At which strain along [010] under uniaxial stress does the band gap of MgGa2O4 (Imma) reach 2.505 eV, within 0.006 eV? Calculations with PBE in the unnamed plane-wave code answer this. Each candidate setting must come from this list: -2.4, -1.6, -0.8 and 0 %.

Starting at 0 %, we get 2.460 eV. The search starts at an extreme setting, and the value there is too low. That leaves only one direction to go. Setting -1.6 % comes next and yields 2.522 eV. Fitting a straight line to the last two runs, we expect the target at about -1.16 %. The run at -0.8 %, the nearest setting, returns 2.492 eV. Neither -1.6 % nor -0.8 % hits the target within the tolerance, although these neighbouring settings bracket 2.505 eV. The closest result belongs to -0.8 %, at 2.492 eV. Drawing a straight line between the two gives an estimate of about -1.15 % for where the target lies.

The table below lists every run described above, in the order we carried them out.

| strain (%) | band gap (eV) |
|---|---|
| 0 | 2.460 |
| -1.6 | 2.522 |
| -0.8 | 2.492 |